We are looking for a crystal with a surface energy of 0.80 J/m², within 0.10 J/m², among 11 films with (100) faces. The surface energy of each candidate is calculated with PET-OMAD-S+D3(BJ) in UPET, one by one. The table below collects the mean nearest-neighbour distance of each candidate, taken from earlier calculations.

```
candidate        crystal structure    film  mean nearest-neighbour distance (Å)
Na3VO4(100)                  I-42m   5.0 Å                               1.8762
Ga5As3P2(100)                 Imm2   5.9 Å                               2.3626
AlIn2SbAs2(100)               Imm2   6.5 Å                               2.5728
HfO2(100)                   Pca2_1  10.4 Å                               2.0034
InAlN2(100)                 Pna2_1   8.6 Å                               1.8908
Sc5AlN6(100)                  C2/m   9.4 Å                               2.0583
AlB2N3(100)                  I-4m2   5.4 Å                               1.4990
ZnCdHgTe3(100)                Imm2   9.0 Å                               2.6709
Sc3Ga2N5(100)                 C2/m   4.5 Å                               1.9697
Al4GaSb5(100)                 Imm2   8.7 Å                               2.6368
AlGa2P3(100)                 I-4m2   3.9 Å                               2.2870
```

Among films with (100) faces, a larger mean nearest-neighbour distance has mostly gone together with a lower surface energy in earlier results. That helps decide which candidate to try.

1. We start with AlB2N3(100), which comes out at 1.40 J/m².
2. That is too high, so the next pick has a larger mean nearest-neighbour distance: Na3VO4(100), at 1.8762 Å. It gives 0.97 J/m².
3. The linear estimate from the last two results is a mean nearest-neighbour distance of about 2.0253 Å. That makes HfO2(100), with 2.0034 Å, the nearest remaining match, and it gives 1.97 J/m².
4. The result for HfO2(100) moved away from the target, against the rule of thumb, so the mean nearest-neighbour distance is not all that counts. The search goes on. As the result is too high, a candidate with a larger mean nearest-neighbour distance is taken next. For Ga5As3P2(100) (2.3626 Å), the calculation gives 1.04 J/m².
5. On a straight line through the last two results, the target falls at a mean nearest-neighbour distance of about 2.4553 Å. So we try AlIn2SbAs2(100), the closest one left at 2.5728 Å, and get 0.80 J/m².

This is the crystal we were looking for.